# Finding the biaxial strain in the (010) plane at which Hf3TiN4 (C2/m) reaches a target density

To find out at which biaxial strain in the (010) plane the density of Hf3TiN4 (C2/m) equals 11.985 g/cm³ to within 0.020 g/cm³, a series of PBE calculations was run in the unnamed code. Only the settings -1.5, -0.75, 0, +0.75 and +1.5 % were available for the runs.

At 0 %, the first calculation gives 11.746 g/cm³.

Physics gives a clear hint here: stretching a crystal usually lowers its density. With the value too low, the next setting to try was −1.5 %, and it produced 11.981 g/cm³.

With 11.981 g/cm³ at −1.5 %, the target of 11.985 g/cm³ is met, and the search was completed in two runs.